This entry records the search for a crystal, among 13 crystals that contain oxygen, with a minimum direct gap of 2.501 eV, within 0.200 eV. The minimum direct gap is calculated with B1WC in VASP, one candidate at a time. The crystal structures had been relaxed with HSE06 before these calculations were performed. The following table lists the candidates together with their mean atomic mass, which is already known.

| candidate | mean atomic mass (u) |
|---|---|
| SiGeO4 (P2_1) | 27.45 |
| CuScO2 (R-3m) | 35.12 |
| CdPbO3 (R-3) | 73.52 |
| Ba2ZrGeO6 (P4/mmm) | 53.45 |
| Ba2LaTaO6 (R-3) | 69.05 |
| ZrSiO4 (I4_1/amd) | 30.55 |
| ScVO4 (I4_1/amd) | 26.65 |
| Cd2SnO4 (Pbam) | 58.22 |
| Ca2GeO4 (I4/mmm) | 30.97 |
| ScTaPb2O6 (P2_1/c) | 73.63 |
| VInO4 (I4_1/a) | 38.29 |
| CdSnO3 (R-3) | 55.82 |
| SiO2 (P6_3/mmc) | 20.03 |

Earlier results for crystals that contain oxygen show that those with a higher mean atomic mass mostly have a smaller minimum direct gap. This trend guides the choice of the next candidate.

1. The initial calculation, for CdPbO3, returns 1.090 eV.
2. Too low. The search turns to Cd2SnO4, whose mean atomic mass of 58.22 u is lower, and finds 1.869 eV.
3. This lies below the target. With its lower mean atomic mass of 53.45 u, Ba2ZrGeO6 is calculated next and gives 3.546 eV.
4. From the last two results, a linear estimate suggests a mean atomic mass of about 56.42 u. The nearest candidate still available is CdSnO3, with a mean atomic mass of 55.82 u. It returns 2.628 eV.

With this result inside the tolerance, the crystal sought has been found after four runs.